Strain along [1-100] under uniaxial stress as a route to a target maximum zone-centre phonon frequency without LO shift in GaN (wurtzite)

Calculations with PET-OMAD-S in UPET 0.3.1 are used to find at which strain along [1-100] under uniaxial stress the maximum zone-centre phonon frequency without LO shift of GaN (wurtzite) comes to 675.23 cm⁻¹, within 0.50 cm⁻¹. Runs could be performed at -2.4, -1.2, 0, +1.2 and +2.4 % and at no other settings.

At +1.2 %, the first run yields 672.05 cm⁻¹. The value falls short of the target, and with only one run the direction is unknown. A second run at -1.2 % gives 676.96 cm⁻¹. The last two runs, joined by a straight line, point to about -0.4 %. The closest available setting, 0 %, gives 675.34 cm⁻¹. Since this is within the tolerance of the target value, the search was complete after three runs.